### Finding the number of layers at which Ga2TeSe (P6_3mc) reaches a target band gap

We look for the number of layers at which Ga2TeSe (P6_3mc) has a band gap of 1.352 eV. A difference of 0.050 eV is allowed. The runs use r2SCAN+D3(BJ) in VASP. We can only run the calculation at 1, 2, 3 and 4 layers. No other settings are available.

The first setting is 1 layer. It gives 1.726 eV. The first run already sat at an end of the range and came out too high. So the search can only move in one direction. We try 3 layers next. It gives 1.016 eV. The runs at 1 layer and 3 layers bracket the target. The next run is at 2 layers, in between. The result is 1.372 eV. It is within the tolerance. So three runs were enough to reach the target.